For CdCO3 (R-3c), we seek the biaxial strain in the (10-10) plane that brings the strain normal to the plane to 0.74 %, allowing a deviation of 0.10 %. The values come from UPET 0.3.1 calculations with PET-OMAD-S. Calculations are available at -1.5, -0.75, +0.75 and +1.5 % and at no other settings.

At -1.5 %, the starting point, the result is 1.49 %.

With the current result too high, the next step follows from the fact that a crystal that is stretched in a plane usually gets thinner across it. That step is -0.75 %, and its value is 0.75 %. With this result inside the tolerance, the search stops here, having taken two runs.